# Search over pressure for a chosen mean nearest-neighbour distance of ScAlGa2N4 (Pm)

Search over pressure for ScAlGa2N4 (Pm): the mean nearest-neighbour distance should come to 1.9323 Å within 0.0009 Å. Calculations: r2SCAN, VASP. Calculations can be done at 0, 2, 4 and 6 GPa only.

Run 1 at 2 GPa yields 1.9256 Å.

Current value: too low. It is known that pressure usually brings the atoms closer together. This points to 0 GPa as the next setting, and it gives 1.9322 Å.

That is near enough to 1.9323 Å, so the search ends after two runs.